Crystal selection by formation energy among crystals that contain zinc

Objective: identify which of 9 crystals that contain zinc has a formation energy of -0.3928 eV/atom, within 0.0600 eV/atom. The formation energy is calculated for one candidate at a time with PBEsol in Quantum ESPRESSO 7.5.

Earlier calculations give the following values of volume per atom for the candidates.

```
candidate         volume per atom (Å³)
MgZnPb3Te5 (Cm)                   31.2
Zn2CdHgS4 (R3m)                   22.0
MgZn2CoF8 (P-1)                   11.4
CdZnS2 (P-6m2)                    21.5
Ca2Zn2S3O (Pmm2)                  17.5
MgZnHg3Te5 (Cm)                   33.0
Mg3Zn2HgO6 (C2)                   12.6
Zn2PHS5 (P-1)                     19.6
CdZnS2 (P3m1)                     21.9
```

The choice is guided by earlier results for crystals that contain zinc: in these, the formation energy is mostly higher where the volume per atom is larger.

Run 1, CdZnS2 (P3m1): -0.6943 eV/atom.

The value is too low. MgZnPb3Te5, with its larger volume per atom of 31.2 Å³, is calculated next and yields -0.3861 eV/atom.

This is the crystal that was looked for. No further candidates are examined.